The pressure at which MgGeN2 (R3m) attains a given maximum zone-centre phonon frequency without LO shift

Calculations with PBEsol in GPAW 26.7.0 serve to find the pressure at which the maximum zone-centre phonon frequency without LO shift of MgGeN2 (R3m) equals 835.8 cm⁻¹ within 3.0 cm⁻¹. Runs could be performed at 0, 5, 10 and 15 GPa and at no other settings.

The search starts at 15 GPa, which gives 900.1 cm⁻¹. The value from the first run, made at an extreme setting, exceeds the target. With the search thus confined to one side, 10 GPa follows and gives 880.6 cm⁻¹.

A straight line through the last two runs reaches the target at about -1.5 GPa. The nearest available setting, 0 GPa, gives 836.1 cm⁻¹. This lies within the tolerance, and the search ends after three runs.